### Finding the biaxial strain in the (0001) plane at which Sc2GaInO6 (P-3m1) reaches a target band gap

At which biaxial strain in the (0001) plane does the band gap of Sc2GaInO6 (P-3m1) come to 2.011 eV, within 0.030 eV? This was determined from PBEsol calculations in ABINIT. Only the settings -2, -1, 0, +1 and +2 % are accessible in the present set of runs.

Our initial setting of 0 % gives 2.180 eV.

A second run at +1 %, made because the first value was too high and the direction not yet known, yields 2.028 eV.

Since this result is within the tolerance, no further runs were needed. In total, the search took two runs.